Which of 9 films that contain cadmium has an electron affinity of 3.416 eV, within 0.020 eV? We calculate the electron affinity for one candidate at a time. Each run uses PBE in GPAW 26.7.0. The atomic positions and cells had already been relaxed with LDA.

For each candidate, the band gap is already known from previous calculations. The table collects them.

| candidate | crystal structure | film | band gap (eV) |
|---|---|---|---|
| Cd2SeS(100) | Pmn2_1 | 8.3 Å | 1.8 |
| ZnCdSb3I(010) | Cc | 10.0 Å | 0.4 |
| ZnCd2Te2Se(010) | Imm2 | 6.5 Å | 1.3 |
| CdTe(10-10) | wurtzite | 7.9 Å | 1.5 |
| Mg2ZnCdO4(11-20) | P3m1 | 8.2 Å | 1.6 |
| CdO(110) | zinc blende | 7.1 Å | 0.6 |
| Mg2CdHg2Te3S2(010) | Cm | 6.5 Å | 1.7 |
| CdHgSeS(11-20) | P3m1 | 8.4 Å | 1.3 |
| MgCdTe2(11-20) | P3m1 | 9.1 Å | 2.2 |

We know something about films that contain cadmium from earlier results. When their band gap rises, their electron affinity mostly falls. So a candidate with a larger band gap likely has a smaller electron affinity.

First comes ZnCd2Te2Se(010). The calculated electron affinity is 3.777 eV.

The result is above the target. The next candidate should have a larger band gap. We take Mg2CdHg2Te3S2(010), whose band gap is 1.7 eV. It gives 3.740 eV.

This is too high. So we pick a crystal with a larger band gap: MgCdTe2(11-20), with 2.2 eV. It gives 3.426 eV.

The tolerance is met. We have found the crystal we were looking for.